## Strain along [001] under uniaxial stress and the density of Al2GaInN4 (Cm)

This section asks one question. What strain along [001] under uniaxial stress gives Al2GaInN4 (Cm) a density of 5.08 g/cm³, within 0.01 g/cm³? Runs with PET-MAD-S 1.6 in UPET settle it. We can compute results at 0, +1.5, +3 and +4.5 %, and at no other setting.

We start at 0 %. The result is 5.16 g/cm³.

The current result is too high. Because stretching a crystal usually lowers its density, the search turned to +3 %, which gave 5.08 g/cm³.

The result lies within the tolerance. No further runs are needed.